Finding the biaxial strain in its plane at which ZnSn3O4 (single layer) reaches a target band gap

Calculations with PBEsol in VASP are used to determine the biaxial strain in its plane at which the band gap of ZnSn3O4 (single layer) equals 2.32 eV, within a tolerance of 0.01 eV. The setup permits calculations at 0, +1.5, +3 and +4.5 %, and no other values can be chosen.

The first run, at +3 %, gives 2.41 eV.

The value is above the target, and one run alone does not indicate the direction of change. A second run at +1.5 % gives 2.49 eV.

From the last two runs, a linear estimate gives about +4.7 %. The next run is made at +4.5 %, the setting closest to it, with the result 2.32 eV.

This agrees with the target of 2.32 eV within the tolerance, which concludes the search after three runs.

The following table records each of the preceding runs, arranged in the order in which they were made.

```
strain (%)  band gap (eV)
3                    2.41
1.5                  2.49
4.5                  2.32
```